**Setting the transverse strain of TiO2 (P3_221) through adjustment of the strain along [1-100] under uniaxial stress**

The question addressed here is which strain along [1-100] under uniaxial stress gives TiO2 (P3_221) a transverse strain of 0.29 %, to within 0.06 %. Runs are carried out with PET-MAD-S 1.6 in UPET. Runs may be carried out at -1.6, -0.8, +0.8 and +1.6 %, and at no other settings.

Run one is made at +0.8 % and gives -0.31 %. It is known that a crystal that is stretched in one direction usually shrinks across it. With the present value too low, the search therefore moves to -0.8 %, which returns 0.30 %.

That lies within tolerance of the target of 0.29 %, and the search stops after two runs. If the runs are interpolated, 0.29 % itself would be reached at about -0.774 %.